The goal here is to find the thickness of a film with (110) faces at which MgAu (CsCl type) has a mean nearest-neighbour distance of 2.8352 Å, within 0.0010 Å. We answer this with PBE, using VASP. Calculations are available at 4.7, 9.3, 14 and 18.7 Å and at no other settings.

At 18.7 Å, the first run gives a value of 2.8387 Å. The first run used a setting at one end of the range, and its value came out too high. Only settings on one side remain, so the next run uses 14 Å. It gives 2.8355 Å. Since this is close enough to 2.8352 Å, the search is complete.